Goal: find the biaxial strain in the (0001) plane at which the minimum direct gap of MoSeS (P-3m1) equals 0.71 eV to within 0.02 eV. Method: LDA (VWN) calculations in FLEUR MaX-R8.1. The crystal structures were relaxed beforehand with a different method, r2SCAN+D3(BJ). The available settings are -1.6, -0.8, 0, +0.8 and +1.6 %. Values between them cannot be run.

The first setting tried is 0 %, which gives 0.76 eV. This is too high. One run does not show which direction to go, so a second run is made at −0.8 %. It gives 0.86 eV. That step was in the wrong direction. A run at +0.8 %, on the other side, gives 0.67 eV. No available setting meets the tolerance. The settings 0 % and +0.8 % are neighbours, and the target of 0.71 eV falls between their results. Of these, +0.8 % comes closest, with 0.67 eV. Linear interpolation between them places the target at about +0.44 %.